Out of 10 crystals of space group Pm-3m, the goal is one with a static permittivity of 8.31, within 0.30. Candidates are calculated one after another with PBEsol in Quantum ESPRESSO.

Here are the band gaps of the candidates, taken from calculations done before:

```json
[
  {"candidate": "Cs3RbH4", "band gap (eV)": 1.6},
  {"candidate": "Sr3PCl3", "band gap (eV)": 1.5},
  {"candidate": "K4H3F", "band gap (eV)": 3.3},
  {"candidate": "Na3BrO", "band gap (eV)": 1.9},
  {"candidate": "Ca4TeS3", "band gap (eV)": 1.9},
  {"candidate": "Sr3AsCl3", "band gap (eV)": 1.5},
  {"candidate": "Li3AgBr4", "band gap (eV)": 1.0},
  {"candidate": "Ba3SrF8", "band gap (eV)": 6.5},
  {"candidate": "Sr3SbCl3", "band gap (eV)": 1.5},
  {"candidate": "K4HCl3", "band gap (eV)": 3.8}
]
```

What helps in picking candidates is that, for crystals of space group Pm-3m, earlier results mostly pair a larger band gap with a lower static permittivity.

1. For Sr3SbCl3, the first one tried, the static permittivity is 16.01.
2. That is too high, so the next candidate should have a larger band gap: K4HCl3, with 3.8 eV. It gives 11.62.
3. Too high. A larger band gap should help, so Ba3SrF8 is next, with a band gap of 6.5 eV, and it gives 7.88.

The search stops here with nothing found. Based on the runs so far and the rule used to pick candidates, the band gap of the crystal we are looking for has to be between 3.8 eV and 6.5 eV. Of the candidates not yet tried, none lands inside that window. For reference, the best we saw was 7.88 for Ba3SrF8.